Our goal here is a mean nearest-neighbour distance of 2.876 Å for K5LiSe3 (P-62m), within 0.005 Å. We vary the pressure and calculate each setting with PBE in GPAW 26.7.0. The settings we can actually compute are 0, 1, 2 and 3 GPa, and that is the full list.

Our first try is at 2 GPa, and it comes out at 2.886 Å.

Right now we are too high. Here the physics helps: pressure usually brings the atoms closer together. That points us to 3 GPa, which gives 2.861 Å.

The results for the neighbouring settings 2 GPa and 3 GPa straddle 2.876 Å, but neither comes within the tolerance. 2 GPa is the closer of the two and gives 2.886 Å. Joining the two results with a straight line, we reach 2.876 Å at about 2.4 GPa.